## Adjusting biaxial strain in the (001) plane to reach a target strain normal to the plane in NbO (Pm-3m)

For NbO (Pm-3m), the biaxial strain in the (001) plane is sought at which the strain normal to the plane equals 0.73 % to within 0.08 %. The calculations employ r2SCAN and were run in the unnamed plane-wave code. The runs are restricted to -2, -1, +1 and +2 %, and no other settings are available.

The initial run was made at +2 % and produced -0.75 %.
It is established that a crystal that is stretched in a plane usually gets thinner across it. Given that the value so far is too low, the next setting to examine is -1 %, and its result is 0.38 %.
A straight line through the last two runs reaches the target at about -1.9 %. The nearest available setting is -2 %, which gave 0.77 %.
The tolerance is met, and the search is accordingly closed.